For GaP (zinc blende), the biaxial strain in the (111) plane is sought at which the minimum direct gap equals 1.12 eV within a tolerance of 0.04 eV. The minimum direct gap is calculated with LDA using GPAW 26.7.0. The crystal structures had been relaxed with PBEsol beforehand. Calculations are available only at -1.5, 0, +1.5 and +3 %.

A first calculation at 0 % yields 1.74 eV.

The value is higher than the target. To establish which way to proceed, a second calculation is performed at +3 %, which yields 1.12 eV. This lies within the tolerance, and no further runs are required.